# Finding a crystal with a set formation energy among crystals of space group R3

Among 15 crystals of space group R3, I am looking for one with a formation energy of -2.7216 eV/atom, within 0.1000 eV/atom. I calculate the formation energy one candidate at a time with r2SCAN in the unnamed plane-wave code.

Earlier calculations already provide the volume per atom of each candidate. I list these values here.

| candidate | volume per atom (Å³) |
|---|---|
| Ti3CuAgP6TeO24 | 13.0 |
| Mg2HfTiO6 | 10.8 |
| Ga7As6P | 22.4 |
| Nb3V3CoRh | 14.8 |
| Cd2SiGeO6 | 10.8 |
| HfTiZn2O6 | 10.9 |
| CaMgSn2O6 | 12.2 |
| Ge3Sn3P8 | 22.6 |
| Pd4TeSe7 | 20.8 |
| Ge3Sn3As8 | 25.4 |
| Ge3Sn3N8 | 13.1 |
| SrCaTi2O6 | 12.6 |
| MgGeSn2O6 | 12.3 |
| Si11Sn | 21.2 |
| GdGa3O6 | 10.7 |

Earlier results for crystals of space group R3 show that those with a larger volume per atom mostly have a higher formation energy, and I used this to guide my choice.

Starting with Pd4TeSe7, I get -0.2821 eV/atom for the formation energy. Since the result is too high, I moved to HfTiZn2O6, whose volume per atom is smaller at 10.9 Å³. The result is -2.7367 eV/atom. With this result, I have found the crystal I was looking for, after two runs.